Aim: the biaxial strain in its plane that brings the minimum direct gap of MoTeSe (single layer) to 1.541 eV, within 0.020 eV. Method: HSE06@PBE in GPAW 26.7.0. For the structures, I used those obtained earlier by relaxation with r2SCAN. I can run the calculations only at the following settings: 0, +1.2, +2.4 and +3.6 %.

Run 1 is at +3.6 %. It gives 1.347 eV.

+1.2 % is my second choice: the first run sat at one end of the available settings and returned a value that was too low, so the remaining options all lie on one side. The run with +1.2 % gives 1.548 eV. This is close enough to 1.541 eV, so no further run is needed.